We look for a crystal with a density of states near the Fermi level of 0.81 states/eV per atom, within 0.02 states/eV per atom, among 16 crystals of space group Pm that contain molybdenum. Candidates are calculated one at a time with PBEsol, using VASP. The following table gives the mean nearest-neighbour distance of the candidates, based on earlier calculations.

| candidate | mean nearest-neighbour distance (Å) |
|---|---|
| NbMo3Si3Ge | 2.515 |
| CrMoBiSb3 | 2.712 |
| ZrIrMo2Si4 | 2.481 |
| ZrTiMo2Si4 | 2.509 |
| Ti2Mo2Si3Ge | 2.564 |
| NbWMo2 | 2.730 |
| NbPt2Mo | 2.748 |
| HfTiMo2Si4 | 2.507 |
| Ni2Mo2SiGe3 | 2.391 |
| HfTiMo2N2 | 2.099 |
| Ti3MoSi4 | 2.457 |
| Cu2Ir2W3Mo | 2.655 |
| Pt2WMo | 2.729 |
| RhRu3W2Mo2 | 2.709 |
| Ni3Ag3Mo2 | 2.529 |
| Ni2IrMoSi4 | 2.378 |

Since earlier results for crystals of space group Pm that contain molybdenum mostly pair a larger mean nearest-neighbour distance with a higher density of states near the Fermi level, the mean nearest-neighbour distance of each candidate serves as a guide to its density of states near the Fermi level.

Starting with Ti2Mo2Si3Ge, the calculated density of states near the Fermi level is 0.48 states/eV per atom.

Since the value is too low, the next choice is NbPt2Mo, with a larger mean nearest-neighbour distance of 2.748 Å. The result is 0.87 states/eV per atom.

From the last two results, a straight line reaches the target at a mean nearest-neighbour distance of roughly 2.720 Å. The remaining candidate closest to this is CrMoBiSb3, at 2.712 Å, and it gives 0.83 states/eV per atom.

With this result, the search for a crystal near 0.81 states/eV per atom is complete.